Target mean nearest-neighbour distance of Mo4Se3S5 (P3m1): scan over biaxial strain in the (0001) plane

This search looked for the biaxial strain in the (0001) plane at which Mo4Se3S5 (P3m1) had a mean nearest-neighbour distance of 2.451 Å, within 0.001 Å. All runs used rev-vdW-DF2 in VASP. Runs could be carried out only at -2, -1, 0, +1 and +2 %.

A first run was made at +2 %. It gave 2.458 Å. The value at that point was too high. Since stretching a crystal usually moves its atoms apart, the next run used +1 %, which gave 2.451 Å. This was close enough to the target, and we stopped the search at that point.